The question addressed was at which biaxial strain in the (100) plane the density of HfSnTe2Se2 (Pm) attains 6.651 g/cm³, within 0.010 g/cm³. It was answered by rev-vdW-DF2 calculations performed with VASP. For this search, computations are limited to the settings -2.4, -1.2, 0, +1.2 and +2.4 %.

A first calculation was made at 0 %, yielding 6.745 g/cm³. So far the result is too high. It is known that stretching a crystal usually lowers its density. Accordingly, +1.2 % is chosen as the next setting, and 6.685 g/cm³ is obtained. The last two results, joined by a straight line, place the target at about +1.9 %. At +2.4 %, the nearest setting available, 6.656 g/cm³ was obtained. The tolerance is met, and the search is concluded with three runs in total.

All runs described above are listed in the table below in the order in which they were performed.

| strain (%) | density (g/cm³) |
|---|---|
| 0 | 6.745 |
| 1.2 | 6.685 |
| 2.4 | 6.656 |